Using GPAW 26.7.0 and PBEsol, we search for the biaxial strain in the (100) plane at which Al5Ga2As7 (C2) reaches a minimum direct gap of 1.324 eV within 0.050 eV. Calculations are available only at the following settings: -3, -1.5, 0, +1.5 and +3 %.

Starting at 0 %, the calculation yields 1.451 eV. This is too high. With one point we cannot tell which way to go, so a second run is made at -3 %. It gives 1.544 eV. A straight line through the last two runs reaches the target at about +4.1 %. The nearest available setting is +3 %, which gives 0.996 eV. With the target between the values for 0 % and +3 %, we choose +1.5 % in between and find 1.226 eV. The settings 0 % and +1.5 % are neighbours, and the target of 1.324 eV lies between their results, yet neither result is close enough. The nearer one is +1.5 %, with 1.226 eV. A straight line between the two results reaches the target at about +0.8 %.

For reference, all runs from this exercise are collected here in the order they were carried out.

| strain (%) | minimum direct gap (eV) |
|---|---|
| 0 | 1.451 |
| -3 | 1.544 |
| 3 | 0.996 |
| 1.5 | 1.226 |